### Biaxial strain in the (100) plane as a control on the volume per atom of CdGeAs2 (Aem2)

For CdGeAs2 (Aem2), we search for the biaxial strain in the (100) plane that yields a volume per atom of 24.9 Å³ within 0.1 Å³, running PBEsol calculations in GPAW 26.7.0. Runs are available at -0.8, 0, +0.8 and +1.6 % and at no other settings.

The search starts at 0 %, where the result is 25.1 Å³.

The search now has a value that is too high. Because stretching a crystal usually gives it more volume, it turns to -0.8 %, and this run produces 24.9 Å³. With this result inside the tolerance, the search concludes.